Finding the strain along [0001] under uniaxial stress that gives InP (wurtzite) the wanted volume per atom

We want to find the strain along [0001] under uniaxial stress at which InP (wurtzite) has a volume per atom of 25.90 Å³, within 0.02 Å³. The runs are done with r2SCAN in the unnamed plane-wave code. Keep in mind that calculations are available only at -1, 0, +1 and +2 %, so the answer has to be one of these settings.

The first run, at 0 %, gives 25.76 Å³. So far the result is too low. Recall that stretching a crystal usually gives it more volume. Following that, we try +1 % next and obtain 25.91 Å³. This meets the target of 25.90 Å³ within the tolerance, so no further runs are needed. The exact target of 25.90 Å³ would lie at about +0.93 %, according to an interpolation between the runs.